## Finding the share of As replaced by P for a set lattice parameter a in AlGa3In2As6 (C2)

Here, PBE calculations in VASP locate the share of As replaced by P that gives AlGa3In2As6 (C2) a lattice parameter a of 5.901 Å to within 0.010 Å. Runs are possible at 0, 16.7, 50, 83.3 and 100 % only.

The first run, at 16.7 %, gives 5.863 Å. The value is too low, and a single run gives no direction, so the next run uses 50 %. It yields 5.785 Å. A linear estimate from the last two runs puts the target near 0 %. The run at 0 %, the closest setting available, gives 5.904 Å. This meets the target of 5.901 Å within the tolerance, so no further run follows.

The table below lists every run described above, in the order of execution.

\begin{tabular}{lr}
\hline
share replaced (\%) & a (Å) \\
\hline
16.7 & 5.863 \\
50 & 5.785 \\
0 & 5.904 \\
\hline
\end{tabular}